### Determination of the pressure at which ScGaO3 (R3c) attains a target band gap

The pressure at which the band gap of ScGaO3 (R3c) reaches 4.182 eV, within 0.030 eV, was sought by calculations at the PBE level with ABINIT 10.8.3. Calculations can be performed only at the following settings: 0, 2.5, 5, 7.5 and 10 GPa.

The search was started at 0 GPa. The result was 3.651 eV. A value below the target was obtained in the first run, which used a setting at one end of the range. The search is therefore continued on the one remaining side, with 2.5 GPa. The result is 3.796 eV.

A straight line through the last two runs reaches the target at about 9.2 GPa. The nearest available setting, 10 GPa, was used next and gave 4.200 eV. The target of 4.182 eV is thus met within the tolerance, and the search is ended after three runs.